**Finding a crystal with a given effective hole mass among crystals that contain mercury**

The task: among 8 crystals that contain mercury, find one with an effective hole mass of 0.409 mₑ, give or take 0.010 mₑ. Each candidate is calculated separately with vdW-DF-cx, using SIESTA 5.4.2. For each candidate, the minimum direct gap is known from earlier calculations and is shown in the table.

| candidate | structure | minimum direct gap (eV) |
|---|---|---|
| ZnHgSeS | R3m | 0.322 |
| Mg2ZnHgTe4 | Cm | 1.099 |
| Mg2Cd3Hg3Se8 | P222 | 0.513 |
| Be3HgTe2S2 | R3m | 0.986 |
| Mg2Cd3Hg3Te8 | P222 | 0.577 |
| Mg2Cd3Hg3S8 | P222 | 1.045 |
| MgHgS2 | R3m | 0.845 |
| Hg2Pb3S5 | C2/m | 0.758 |

Among crystals that contain mercury, a larger minimum direct gap has mostly gone with a larger effective hole mass in earlier results, which tells us where to look. Starting with ZnHgSeS, we get 0.104 mₑ. Since the result is too low, Mg2Cd3Hg3S8 comes next. Its minimum direct gap of 1.045 eV is larger. The calculation gives 0.311 mₑ. This is too low, so a crystal with a larger minimum direct gap is chosen next: Mg2ZnHgTe4, with a minimum direct gap of 1.099 eV. It gives 0.404 mₑ. That meets the target: Mg2ZnHgTe4 gives 0.404 mₑ, close enough to 0.409 mₑ. The search took three runs.